Problem: which of 11 crystals of four elements has a minimum direct gap of 4.663 eV, within 0.090 eV? The minimum direct gap is calculated with LDA in CP2K, one candidate at a time.

The table gives the mean nearest-neighbour distance of the candidates, taken from earlier calculations.

```
candidate           mean nearest-neighbour distance (Å)
Zn3CdTe2Se2 (Pm)                                  2.498
ZrAl2PbO6 (I-42m)                                 1.973
Rb2HgSnTe4 (I-42m)                                2.991
GaInSeS (Pmn2_1)                                  2.433
Al4TeSe2S (R3m)                                   2.455
YScIn2N4 (P3m1)                                   2.123
ScAl2GaO6 (R3)                                    1.885
Zn2GaCuS4 (I-42m)                                 2.268
Al2SnPbO6 (I-42m)                                 1.976
AlGaAg2O4 (P-3m1)                                 1.976
Al2Ga2SbAs3 (Pm)                                  2.459
```

Within crystals of four elements, earlier results show that candidates with a larger mean nearest-neighbour distance mostly have a smaller minimum direct gap. The next candidate is chosen accordingly.

1. We start with Zn2GaCuS4. The result is 1.278 eV.
2. Since the value is below the target, we move to a smaller mean nearest-neighbour distance and take ZrAl2PbO6, whose mean nearest-neighbour distance is 1.973 Å. The result is 2.824 eV.
3. The value is below the target. The next candidate, ScAl2GaO6, has a smaller mean nearest-neighbour distance of 1.885 Å and yields 4.624 eV.

The result is within the tolerance, so this is the crystal that was looked for.